Task: search 16 crystals of space group P4mm that contain nickel for a net spin moment per atom of 1.27 μB within 0.05 μB, running PBE in GPAW 26.7.0 for one candidate at a time. From earlier calculations, the candidates have the following values of volume per atom.

| candidate | volume per atom (Å³) |
|---|---|
| MnFeNi2 | 11.03 |
| MnAlNiAg | 13.94 |
| Cd3CoNi3Ag | 15.37 |
| Ni3Au5 | 15.46 |
| MnFeNi3Pd3 | 13.12 |
| MnZnNiSn | 15.02 |
| Co2NiCu4Pt | 12.19 |
| CoNiCuPt | 12.51 |
| FeNi | 11.38 |
| MnFe2CoNi8 | 11.21 |
| FeCo3Ni3Pt | 11.72 |
| Al3CoNiIr | 12.59 |
| TaFeNiPt | 14.18 |
| MnFe2Ni8Pd | 11.65 |
| MnGaNiAg | 14.12 |
| TiFeCoNi | 12.34 |

Guide: in earlier results for crystals of space group P4mm that contain nickel, the net spin moment per atom is mostly smaller where the volume per atom is larger.

The search begins with MnGaNiAg, giving 0.79 μB.

The result is below the target, so we move to a smaller volume per atom and take CoNiCuPt, at 12.51 Å³. Result: 0.61 μB.

The value for CoNiCuPt is further off than before, against the rule of thumb. Volume per atom is not all that matters, and the search continues. To bring the value up, we choose a smaller volume per atom. MnFe2CoNi8 has 11.21 Å³ and gives 1.27 μB.

This crystal meets the tolerance and ends the search.